A screen of crystals that contain cobalt for a desired longitudinal speed of sound

Which of 14 crystals that contain cobalt reaches a longitudinal speed of sound of 4.970 km/s, within 0.070 km/s? To answer this, the longitudinal speed of sound is calculated with SevenNet-l3i5 in SevenNet, one candidate after another.

As a starting point, the table below collects the mean nearest-neighbour distance of each candidate, as obtained in earlier calculations.

\begin{tabular}{lrr}
\hline
candidate & structure & mean nearest-neighbour distance (Å) \\
\hline
CoNi6Pd & P4/mmm & 2.489 \\
CoPt2W2Si4 & P3m1 & 2.427 \\
Co2CuPt & P2/m & 2.563 \\
MnFe6Co & Amm2 & 2.422 \\
Co4Ir & C2/m & 2.495 \\
Co5Ir & Amm2 & 2.474 \\
CoNiPt4 & P4/mmm & 2.598 \\
CoCu & Cmmm & 2.513 \\
Fe2CoNi & Pmmm & 2.423 \\
CrCoNi2B4 & Pm & 1.949 \\
Hf2Co4Si3Ge & Amm2 & 2.358 \\
CoAg4PdSn2 & Pm & 2.820 \\
VCo2PdSi2 & P2\_1/m & 2.342 \\
Al4CoNiRh2 & I4mm & 2.530 \\
\hline
\end{tabular}

The choice of candidates is guided by earlier results for crystals that contain cobalt, in which the longitudinal speed of sound is mostly lower where the mean nearest-neighbour distance is larger. The search opens with Al4CoNiRh2, for which the longitudinal speed of sound comes to 5.955 km/s. Since this is too high, a crystal with a larger mean nearest-neighbour distance is taken next: CoAg4PdSn2, with a mean nearest-neighbour distance of 2.820 Å, which gives 3.652 km/s. The last two results, joined by a straight line, point to a mean nearest-neighbour distance of about 2.654 Å. The search therefore continues with CoNiPt4, whose mean nearest-neighbour distance of 2.598 Å is the closest among those left, and obtains 4.280 km/s. The result is too low, so a candidate with a smaller mean nearest-neighbour distance is needed, and Co2CuPt, at 2.563 Å, gives 4.921 km/s. With this result, the crystal in question is identified as the one that was sought, after four runs in total.